**Determination of the biaxial strain in the (010) plane that sets the minimum direct gap of AlH3 (Pnnm)**

Target: a minimum direct gap of 3.458 eV for AlH3 (Pnnm), within 0.020 eV. Parameter: biaxial strain in the (010) plane. Method: PBEsol in VASP. Runs are limited to -4.5, -3, -1.5 and 0 %.

At 0 %, the calculated value is 3.214 eV. The first run used a setting at one end of the range, and its result was too low. Only settings on one side of it remain, so -3 % is run next. It gives 3.445 eV. The deviation from the target is within the tolerance, which ends the search.